# Search among crystals of two elements for a given maximum zone-centre phonon frequency without LO shift

Using PBE+D3(BJ) in GPAW, candidates from 10 crystals of two elements are calculated in turn to find a maximum zone-centre phonon frequency without LO shift of 212.3 cm⁻¹, within 10.0 cm⁻¹. From earlier calculations, volume per atom for each candidate is as follows.

| candidate | structure | volume per atom (Å³) |
|---|---|---|
| SnTe2 | CdI2 type | 30.1 |
| GaSe | R3m | 24.6 |
| PbO | P4/nmm | 20.1 |
| HgTe | wurtzite | 35.0 |
| HgS | wurtzite | 26.1 |
| CuSn2 | fluorite | 21.9 |
| NiCl2 | R-3m | 19.6 |
| TiTe2 | CdI2 type | 25.0 |
| TiS2 | CdI2 type | 17.9 |
| TiS3 | P2_1/m | 17.7 |

In crystals of two elements, volume per atom is a useful guide, since earlier results mostly pair a larger volume per atom with a lower maximum zone-centre phonon frequency without LO shift.

TiS2 is calculated first and gives 382.6 cm⁻¹. That is too high, so the next candidate should have a larger volume per atom: HgS, with 26.1 Å³, which gives 281.5 cm⁻¹. Linear estimate from the last two results: a volume per atom of about 31.7 Å³. Next is SnTe2 (30.1 Å³), the closest left, with 145.3 cm⁻¹. Target 212.3 cm⁻¹ not reached. The rule behind the search and the results to date point to a volume per atom between 26.1 Å³ and 30.1 Å³. No untried candidate lies there. The closest result came from SnTe2, with 145.3 cm⁻¹.